We want the volume per atom of SiSn (Imm2) to be 27.547 Å³, within 0.040 Å³, and vary the biaxial strain in the (001) plane to get there. The calculations use GFN1-xTB in tblite 0.8.0. Possible runs are restricted to the settings -1.2, 0, +1.2 and +2.4 %.

The first run, at 0 %, gives 27.112 Å³. The value so far is too low. Since stretching a crystal usually gives it more volume, the next setting should lie on the side that corrects this, so the next run uses +2.4 %. It gives 27.572 Å³.

The result falls within the tolerance. No further runs are needed. An interpolation of the runs gives about +2.27 % for exactly 27.547 Å³.